At which thickness of a film with (100) faces does the band gap of Si2CN4 (Aea2) come to 4.941 eV, within 0.010 eV? Calculations with HSE06@PBE in GPAW are used to answer this. Structures used here come from an earlier relaxation with PBE. Only the settings 5.5, 8.3, 11.1 and 13.8 Å were available for the runs.

A first run is made at 8.3 Å and gives 5.025 eV. The result lies above the target. To find out which way to move, the next run is made at 5.5 Å, which gives 4.935 eV. Here the target of 4.941 eV is met within the tolerance, after two runs in total.